### InAs (zinc blende): mean nearest-neighbour distance as controlled by share of As replaced by P

The question addressed here is what share of As replaced by P gives InAs (zinc blende) a mean nearest-neighbour distance of 2.6548 Å, to within 0.0050 Å. Each step is a calculation with PBE+D3(BJ), carried out in CP2K. The available settings are limited to 0, 25, 50, 75 and 100 %.

The first run, at 25 %, gives 2.6090 Å.

The value is below the target. With only one point the direction is unclear, so 75 % is tried next, giving 2.5755 Å.

That moved away from the target. Going the other way, to 0 %, yields 2.6576 Å.

As this is close enough to the target of 2.6548 Å, no further runs were needed.

Each run mentioned above appears in the table that follows, listed in the order in which it was carried out.

<table>
<tr><th>share replaced (%)</th><th>mean nearest-neighbour distance (Å)</th></tr>
<tr><td>25</td><td>2.6090</td></tr>
<tr><td>75</td><td>2.5755</td></tr>
<tr><td>0</td><td>2.6576</td></tr>
</table>